A band gap of 6.78 eV, within 0.10 eV, is the target for a search among 8 crystals of space group I4/mmm that contain fluorine. Each candidate is calculated in turn with PBE in CP2K.

The table below lists the formation energy of each candidate, taken from earlier calculations.

| candidate | formation energy (eV/atom) |
|---|---|
| NaLi2F3 | −2.809 |
| ZnPb2F6 | −2.316 |
| CdPb2F6 | −2.221 |
| MgPb2F6 | −2.704 |
| Na4LiF5 | −2.721 |
| Na3Li2F5 | −2.761 |
| Na2Li3F5 | −2.805 |
| SrPb2F6 | −2.738 |

Earlier results for crystals of space group I4/mmm that contain fluorine show that those with a higher formation energy mostly have a smaller band gap. For crystals of space group I4/mmm that contain fluorine, this is used to guide the choice.

The search starts with MgPb2F6, which gives 4.62 eV. As the last value lies below the target, NaLi2F3, with a lower formation energy of −2.809 eV/atom, follows. It yields 7.31 eV. A straight-line estimate through the last two results gives a formation energy of about −2.788 eV/atom. The nearest remaining candidate, Na2Li3F5 at −2.805 eV/atom, yields 6.75 eV. This result is close enough to 6.78 eV, and the crystal is taken as the one sought. In total, three runs were made.